At which biaxial strain in the (001) plane does the volume per atom of Cu2Ag3Au3 (P-4m2) reach 16.63 Å³, within 0.03 Å³? We answer this with PBE calculations in VASP 6.6.1. Only -3, -1.5, 0, +1.5 and +3 % are available as settings for the runs.

Starting at -1.5 %, we obtain 16.32 Å³. With the value too low, we turn to 0 %, because stretching a crystal usually gives it more volume. This run gives 16.48 Å³. From the last two runs, a linear estimate gives about +1.4 %. The nearest setting we can use is +1.5 %, and it gives 16.61 Å³. The result falls within the tolerance, and we stop after three runs.